### Search over biaxial strain in the (0001) plane for the minimum direct gap of ZnHgS2 (P3m1)

The question is which biaxial strain in the (0001) plane brings the minimum direct gap of ZnHgS2 (P3m1) to 0.147 eV, within 0.006 eV. It is answered with LDA (VWN) in FLEUR MaX-R8.1. Structure relaxation was done with PBEsol prior to the calculations listed here. The data set covers -3.6, -2.4, -1.2 and 0 % and no other settings.

First run: at −1.2 %, 0.249 eV. This is above the target, and the direction is not yet known. The next run is at −2.4 % and gives 0.208 eV. The last two runs give a linear estimate of about −4.2 %. The next run is at −3.6 %, the nearest available setting. It gives 0.149 eV. That is within the tolerance. In total the search took three runs.